### Biaxial strain in the (0001) plane as a control parameter for the band gap of HfS2 (CdI2 type)

Aim of this experiment: find the biaxial strain in the (0001) plane that brings the band gap of HfS2 (CdI2 type) to 1.750 eV (tolerance 0.009 eV). Method: G0W0@PBE, as implemented in ABINIT 10.8.3. We took the crystal structures from an earlier relaxation with PBE+D3(BJ). No settings other than -1.5, -1, -0.5 and 0 % can be used for a run.

We begin with −1.5 %, which yields 1.681 eV. The first run used a setting at one end of the available range, and its result came out too low. Only settings on one side are left to try, so the next run uses −0.5 %. It gives 1.770 eV. Since the results at −1.5 % and −0.5 % bracket the target, the next run is at −1 %, in between. Result: 1.725 eV. No available setting meets the tolerance. The target of 1.750 eV falls between the results for the neighbouring settings −1 % and −0.5 %, yet both miss it by too much. Closest is −0.5 %, which gave 1.770 eV. Interpolating linearly between the two results, the target would be reached at about −0.72 %.